Which of the crystals that contain germanium has the band gap we need

I went looking among 9 crystals that contain germanium for one with a band gap of 1.5 eV (tolerance 0.1 eV), running Quantum ESPRESSO 7.5 with PBE on one candidate after another. The crystal structures I started from were relaxed with PBEsol.

The table below gives the mean atomic mass of each candidate, known before the search.

| candidate | mean atomic mass (u) |
|---|---|
| SiGeSnPbO8 (P2) | 46 |
| VSiGe (P4/nmm) | 51 |
| SiGe (Pmma) | 50 |
| NiPdIr2Ge4 (Pm) | 105 |
| SiGeSn2O8 (P2/m) | 39 |
| ZnCu2GeSe4 (I-4) | 73 |
| Hf2GeO6 (C222) | 58 |
| SiGe7 (P-43m) | 67 |
| SiGe (P3m1) | 50 |

Among crystals that contain germanium, a higher mean atomic mass has mostly gone with a smaller band gap in earlier results. I let that steer which candidate to try.

1. The first candidate was ZnCu2GeSe4. Its band gap is 0.0 eV.
2. As the last result was too low, the search moved to a lower mean atomic mass and took VSiGe (51 u), giving 0.0 eV.
3. That was too low. I tried SiGeSnPbO8 next, with a mean atomic mass of 46 u, which is lower, and found 0.9 eV.
4. A linear estimate from the two latest results gives a mean atomic mass near 43 u. I picked SiGeSn2O8, whose mean atomic mass of 39 u is closest, and found 1.5 eV.

So this one fits, and I did not need to look further.